### Selection from crystals of four elements by formation energy

From 12 crystals of four elements, a crystal with a formation energy of -2.7632 eV/atom, within 0.1000 eV/atom, is to be found. Candidates are calculated singly with PBEsol in GPAW 26.7.0.

The candidates are listed with their known mean atomic mass.

| candidate | mean atomic mass (u) |
|---|---|
| ZrTi2MoSi4 (Pmmm) | 49.4 |
| Hf2SiGeO8 (Pmmm) | 48.8 |
| Ni3Pt2Si3Ge2 (P3m1) | 79.6 |
| Ba2HgTeO6 (Fm-3m) | 69.9 |
| ZrTiSi2O8 (P-4m2) | 26.9 |
| Sr2ScVO6 (I4/m) | 36.7 |
| Al3BSb2As2 (Amm2) | 60.6 |
| SiGeSn4O8 (P3m1) | 50.3 |
| LiLaAu4Ge4 (P4mm) | 122.4 |
| Mg2ScTaO6 (Pmm2) | 37.1 |
| CoPdPt6Si8 (Pm) | 97.5 |
| TaNbCo3Ru3 (P-4m2) | 94.2 |

For crystals of four elements, earlier calculations indicate that the formation energy is mostly higher where the mean atomic mass is higher. Candidates are selected with this in mind. TaNbCo3Ru3 is calculated first, giving -0.1888 eV/atom. Too high. A lower mean atomic mass is chosen next, that of Sr2ScVO6 (36.7 u), which yields -3.0315 eV/atom. A straight line through the last two results puts the target at a mean atomic mass of about 42.1 u. Mg2ScTaO6 comes nearest among those left (37.1 u) and gives -2.7069 eV/atom. This crystal is therefore the one that was sought, and the search ends.